### Matching a wanted ionisation energy within films that contain tin

Which of these 14 films that contain tin comes to an ionisation energy of 4.84 eV, within 0.10 eV? Each is calculated in turn with PBE using CP2K.

The table lists the mean nearest-neighbour distance of every candidate, taken from earlier calculations.

\begin{tabular}{lrrr}
\hline
candidate & crystal structure & film & mean nearest-neighbour distance (Å) \\
\hline
Sn2SeS(11-20) & R-3m & 4.2 Å & 2.7068 \\
ZnSnAsP(11-20) & R3m & 4.1 Å & 2.4495 \\
HfSnS4(110) & Imma & 10.4 Å & 2.4781 \\
SnGeSiC(11-20) & P3m1 & 7.4 Å & 2.0635 \\
HfSnO4(100) & Cmmm & 13.4 Å & 2.0358 \\
SnO2(100) & rutile & 12.1 Å & 2.0814 \\
PtSnS(001) & P2\_13 & 12.2 Å & 2.4769 \\
GeSnO4(001) & P2/c & 7.6 Å & 1.8984 \\
SnPbSeS(11-20) & R3m & 6.4 Å & 2.6745 \\
SnS(010) & Pnma & 8.0 Å & 2.5797 \\
SnTe(001) & rock salt & 12.8 Å & 2.9972 \\
TiSnS4(110) & Imma & 10.2 Å & 2.4051 \\
ZnSnO3(100) & C2/m & 19.0 Å & 1.9907 \\
GeSnTeS(010) & Cm & 4.2 Å & 2.6198 \\
\hline
\end{tabular}

Among films that contain tin, a larger mean nearest-neighbour distance has mostly gone with a lower ionisation energy in earlier results, and the search uses this.

Starting with SnPbSeS(11-20), we obtain an ionisation energy of 4.45 eV. Too low. The next candidate should have a smaller mean nearest-neighbour distance, so we take SnS(010) (2.5797 Å). Its result is 5.01 eV. A straight line through the last two results puts the target at a mean nearest-neighbour distance of about 2.6085 Å. Of the remaining candidates, GeSnTeS(010) comes nearest, with 2.6198 Å, and it gives 4.92 eV. This result lies within the tolerance, which identifies the crystal being searched for.